The aim is the share of N replaced by C at which the lattice parameter c of ZrN (NiAs type) comes to 5.5225 Å, within 0.0007 Å. The runs use SevenNet-0 in SevenNet 0.13.0. No setting other than 0, 5.56, 12.5 and 25 % can be run.

Run one, at 0 %: 5.5163 Å. The opening run, at an extreme setting, gave too low a value. That leaves settings on a single side. Next is 12.5 %, with a result of 5.5289 Å. Drawing a straight line through the last two points puts the target near 6.2 %. At 5.56 %, the nearest available setting, the value is 5.5221 Å. The result lies close enough to 5.5225 Å, within the tolerance, and the search is complete.